The aim was to find the biaxial strain in the (001) plane at which the maximum zone-centre phonon frequency without LO shift of AlRu (CsCl type) reached 335.5 cm⁻¹, within 2.0 cm⁻¹. Calculations with PBEsol in VASP were used to answer this. The workflow allowed runs at -2.4, -1.2, 0, +1.2 and +2.4 % and at no other settings.

The first run, at -2.4 %, gave 345.2 cm⁻¹. A value that was too high came from the first run, which had used the setting at the end of the range. The search therefore continued with 0 % on the only side left, and this run gave 322.7 cm⁻¹. The last two runs, joined by a straight line, pointed to about -1.4 %. At -1.2 %, the closest available setting, the result was 334.2 cm⁻¹. The tolerance was met at this point, and the search ended.